For Si3Ge2Sn3 (R3m), the pressure giving a change in volume per atom of -2.90 %, with a tolerance of 0.10 %, was searched for. The calculations were carried out at the GFN1-xTB level using tblite. Runs are available at 0.5, 1, 1.5 and 2 GPa only.

Initially, 0.5 GPa was used, and -0.78 % was obtained. A value above the target was obtained in the first run, which used a setting at one end of the range. The search is therefore continued on the one remaining side, with 1 GPa. The result is -1.51 %. According to a straight line through the last two runs, the target lies at about 1.95 GPa. The closest setting available, 2 GPa, gave -2.94 %. The target of -2.90 % is thus met within the tolerance, and the search is ended after three runs.